# Setting the mean nearest-neighbour distance of KNbSe3 (R3m) by pressure

Calculations with r2SCAN in GPAW were run to find the pressure that brings the mean nearest-neighbour distance of KNbSe3 (R3m) to 2.59 Å, within 0.01 Å. For this search, the permitted settings are 0, 1.5, 3 and 4.5 GPa and no others.

A first run at 0 GPa results in 2.63 Å. It is known that pressure usually brings the atoms closer together. As the current value is too high, the next setting is 1.5 GPa, and it gives 2.62 Å. The last step went the right way but not far enough, so the next run is at 3 GPa, further on. It gives 2.61 Å. Right direction, not far enough. Going further, to 4.5 GPa, gives 2.59 Å. With this, the search is complete after four runs.